Using the unnamed code with LDA, we searched for the pressure that brought the density of ZnS (zinc blende) to 4.97 g/cm³, within a tolerance of 0.06 g/cm³. Only the settings -2, -1, 0, 0.9, 2.1, 4.5, 9, 15 and 30 GPa were available for the calculations.

We started at 0 GPa and obtained 4.36 g/cm³. Because pressure raises the density and the last result was too low, the search proceeded to 2.1 GPa. This run gave 4.46 g/cm³. A straight line through the last two runs reached the target at about 12.81 GPa. The nearest available setting, 15 GPa, gave 4.96 g/cm³. With this value within the tolerance, the search ended.